The task is to pick, from 12 crystals of space group Pm-3m, the one whose maximum zone-centre phonon frequency without LO shift is 253 cm⁻¹ within 20 cm⁻¹. We work through the candidates one by one, using PBEsol in VASP 6.6.1. The following table collects the bulk modulus of each candidate from earlier calculations.

```
candidate	bulk modulus (GPa)
ZrHf3N4	287.51
Y4O	66.46
Ti3AlC	162.71
BaSr3O4	88.49
Y3ScP4	93.40
Sr3ZnO4	101.32
Ti3AuC	185.01
Mg3ZnS4	83.34
Ca3AsCl3	41.02
GaFe3C	251.20
Ca3SnS	42.60
Ti3InN4	258.58
```

A useful pattern from earlier results: among crystals of space group Pm-3m, a higher bulk modulus mostly comes with a higher maximum zone-centre phonon frequency without LO shift. We will use this as a guide.

We start with Ca3SnS. The calculation gives 374 cm⁻¹.

The result is above the target. Following the rule of thumb, we move to a lower bulk modulus and choose Ca3AsCl3 (41.02 GPa), which gives 243 cm⁻¹.

This lies within the tolerance, so the search ends with this crystal.